Calculations with PBEsol in the unnamed plane-wave code are used to find which of 14 crystals of space group Pm-3m has a minimum optical phonon frequency of 111.2 cm⁻¹ to within 5.0 cm⁻¹, treating one candidate at a time.

The candidates are listed below together with their mean atomic mass, which is known in advance.

| candidate | mean atomic mass (u) |
|---|---|
| La3ScN | 95.1 |
| ZrHf3N4 | 85.3 |
| Y3MgN | 61.0 |
| Lu4O | 143.2 |
| Ba3ZnO | 98.7 |
| Sc4O | 39.2 |
| Ba3MgO | 90.5 |
| Sr3MgO | 60.6 |
| HfV3C4 | 47.4 |
| Sc3InC | 52.3 |
| La3GaO | 100.5 |
| Y3GaO | 70.5 |
| CoPd3Si8 | 50.2 |
| Sc3GaO | 44.1 |

In earlier results for crystals of space group Pm-3m, the mean atomic masses and minimum optical phonon frequencies mostly move in opposite directions: a higher mean atomic mass goes with a lower minimum optical phonon frequency. The search draws on this.

For Sc4O, the first candidate, the result is 213.7 cm⁻¹.

Since the value exceeds the target, the next candidate should have a higher mean atomic mass. The calculation for Ba3ZnO, whose mean atomic mass is 98.7 u, gives 17.7 cm⁻¹.

A linear estimate through the last two points indicates a mean atomic mass of about 70.3 u for the target. The remaining candidate nearest to this is Y3GaO, at 70.5 u, which gives 106.9 cm⁻¹.

The target is met by Y3GaO, with 106.9 cm⁻¹, after three runs.